Aim: find the pressure at which CuRh2Se4 (spinel) has a density of 8.128 g/cm³, within 0.050 g/cm³. The runs use r2SCAN in GPAW. For reference, the available settings are 0, 5, 10, 15 and 20 GPa, and no others.

We begin at 0 GPa, which gives 7.060 g/cm³. Current result too low. Physically, pressure raises the density. That points towards 10 GPa, which returns 7.666 g/cm³. Going the right way, though not yet far enough. At 15 GPa the result is 7.912 g/cm³. A straight line through the last two runs reaches the target at about 19.4 GPa. The nearest setting available is 20 GPa, which gives 8.134 g/cm³. That is within the tolerance of the target, so the search stops here after four runs.